## Tuning the effective hole mass of Si2GeN4 (Pm) by biaxial strain in the (001) plane

Problem: find the biaxial strain in the (001) plane for which the effective hole mass of Si2GeN4 (Pm) equals 1.08 mₑ within a tolerance of 0.01 mₑ. Calculations use PBEsol in VASP 6.6.1. Consider only -1.5, 0, +1.5 and +3 %, since runs at any other setting are not possible here.

We begin at 0 % and obtain 1.16 mₑ. This is too high. One run does not show which direction lowers the value, so a second run is made at +3 %. It gives 1.08 mₑ. This lies within the tolerance, and the search ends.